Tuning MgAg2SnSe4 (I-42m) to a target density by way of the biaxial strain in the (110) plane

The question is at which biaxial strain in the (110) plane the density of MgAg2SnSe4 (I-42m) comes to 5.12 g/cm³, within 0.01 g/cm³. It is settled by r2SCAN calculations run in VASP 6.6.1. The settings open to us are limited to -1.5, -0.75, 0, +0.75 and +1.5 %.

The first run, at +1.5 %, gives 5.04 g/cm³.

Next run: 0 %, chosen because the value is too low and stretching a crystal usually lowers its density. It gives 5.12 g/cm³. The run at 0 % gives 5.12 g/cm³, which meets the target. Total: two runs.